### Crystals that contain selenium: a search by minimum direct gap

The task is to find, among 9 crystals that contain selenium, a crystal whose minimum direct gap is 1.895 eV within 0.060 eV. I run PBE in FLEUR for one candidate after another. All calculations start from structures relaxed with another method, PBEsol.

The mean atomic mass is known for all candidates. The table below shows it.

| candidate | mean atomic mass (u) |
|---|---|
| K2Ag2TeSe (P4mm) | 83 |
| CdPbSe2 (Pmn2_1) | 119 |
| HgPb2SeS2 (P3m1) | 126 |
| Zn2CdTe2Se (P3m1) | 96 |
| Zn2BeSeS2 (P3m1) | 47 |
| Zn3CdSe4 (P-43m) | 78 |
| YHSe (P-6m2) | 56 |
| Cd4Se3S (Cm) | 90 |
| Pb3TeSeS (P3m1) | 143 |

I choose the candidates using a trend from earlier results: among crystals that contain selenium, the minimum direct gap is mostly smaller where the mean atomic mass is higher.

Starting with Cd4Se3S, I find 0.751 eV. Too low. The next candidate should have a lower mean atomic mass, so I pick Zn2BeSeS2 (47 u), which gives 2.141 eV. By a straight line through the two latest results, the target should lie at a mean atomic mass near 55 u. The remaining crystal closest to this is YHSe (56 u). Its result is 1.891 eV. YHSe meets the target with 1.891 eV, after three runs.